**The minimum direct gap of crystals of 5 elements and the search for a target value**

This part of the report searches 10 crystals of 5 elements for one with a minimum direct gap of 0.718 eV, within 0.050 eV, and the minimum direct gap of each candidate is calculated in turn with PBE in CP2K 2026.2.

The following table summarises the formation energy of each candidate as known from earlier calculations.

| candidate | formation energy (eV/atom) |
|---|---|
| BaSr2MgSn2O8 (P-3m1) | −2.13 |
| NaLaZrTiO6 (P2/m) | −3.06 |
| LiTaNbHO6 (R3) | −2.25 |
| Y2AlGa2InN6 (P1) | −0.88 |
| Ge4Sn2TeSeS4 (Amm2) | −0.25 |
| ZrHfTiGeO8 (I-4) | −2.90 |
| ScInSiGeO7 (P1) | −2.32 |
| YNbSiGeO8 (I-4m2) | −2.54 |
| CaZrSnPbO6 (F-43m) | −2.18 |
| SrZrHfPbO6 (R3m) | −2.95 |

Among crystals of 5 elements, previous results suggest that when the formation energy is higher, the minimum direct gap is mostly smaller, so this relation was used to select candidates. The first calculation was done for Y2AlGa2InN6, and the result is 2.240 eV. The value is above the target, so the search moves to a candidate with a higher formation energy. This is Ge4Sn2TeSeS4, whose formation energy is −0.25 eV/atom, and it gives 0.684 eV. This is close enough to the target of 0.718 eV, so this crystal is the one that was sought, found after two runs.